A crystal with a set bulk modulus, sought among crystals that contain aluminium

Among 16 crystals that contain aluminium, one with a bulk modulus of 183.86 GPa, within 6.00 GPa, is to be found. Candidates are calculated one at a time with PBEsol in VASP. The candidates and their formation energy, taken from earlier calculations:

```
candidate           formation energy (eV/atom)
AlGa2InAs4 (I-42m)                       -0.30
AlGa4As2P3 (R3m)                         -0.39
BaMgAl3 (I-4m2)                          -0.20
AlB2AsP2 (I-4m2)                         -0.17
Ca3Al2Si2 (Immm)                         -0.44
HfAl2Ru (F-43m)                          -0.49
ScAl3N4 (P-43m)                          -1.47
Al2InP2N (Imm2)                          -0.53
Al2Ga2AsP3 (Amm2)                        -0.45
Al3AsP2 (I-4m2)                          -0.52
AlBAsN (Pmm2)                            -0.30
Al3Co2Rh (P-3m1)                         -0.76
Al3GaSbAs3 (R3m)                         -0.30
AlGaIn2As4 (P-42m)                       -0.27
ZrAl2Ru3 (P-3m1)                         -0.65
Al5As3P2 (R3m)                           -0.48
```

Earlier results for crystals that contain aluminium show that those with a higher formation energy mostly have a lower bulk modulus. This was used to guide the choice.

The search starts with Al5As3P2, for which a bulk modulus of 77.77 GPa is obtained.

Below target, so the next candidate has a lower formation energy: ScAl3N4 at -1.47 eV/atom, giving 184.02 GPa.

This crystal is the one sought, and the search ends.